**Matching a set band gap among crystals that contain gallium**

This search covers 8 crystals that contain gallium. It seeks a band gap of 0.97 eV (tolerance 0.05 eV) and calculates it with PBE+D3(BJ)-ATM in the unnamed plane-wave code for one candidate at a time.

The table lists the volume per atom of every candidate, taken from earlier calculations.

\begin{tabular}{lr}
\hline
candidate & volume per atom (Å³) \\
\hline
GaAgSeS (P3m1) & 23.683 \\
Ga2In2AsP3 (Cmm2) & 23.510 \\
AlGaIn2AsP3 (Cm) & 23.460 \\
Al2GaInN4 (P-6m2) & 11.679 \\
GaN (zinc blende) & 11.558 \\
GaAlSb2 (P-4m2) & 29.015 \\
GaInSeS (P3m1) & 25.375 \\
AlGaIn2Se6 (P-6m2) & 24.581 \\
\hline
\end{tabular}

Earlier results for crystals that contain gallium show that those with a larger volume per atom mostly have a smaller band gap. This guides the choice here. GaAlSb2 is run first and yields 0.45 eV. The result falls short, so the search moves to a smaller volume per atom: Ga2In2AsP3 (23.510 Å³) yields 0.60 eV. That is too low, so a crystal with a smaller volume per atom is next: AlGaIn2AsP3, at 23.460 Å³. It gives 0.99 eV. With this result the search is complete: this crystal meets 0.97 eV.